Target: a density of 7.581 g/cm³ for TiTa2Si6 (C222), within 0.007 g/cm³. Variable: strain along [100] under uniaxial stress. Method: PBEsol in VASP 6.6.1. The available settings are restricted to -0.8, 0, +0.8 and +1.6 %.

At 0 %, the first calculation yields 7.541 g/cm³. The current value is too low. Since stretching a crystal usually lowers its density, the next run moves to −0.8 %, which gives 7.585 g/cm³. The result matches 7.581 g/cm³ within the tolerance. The search ends here. By interpolation, the value would equal 7.581 g/cm³ exactly at about −0.727 %.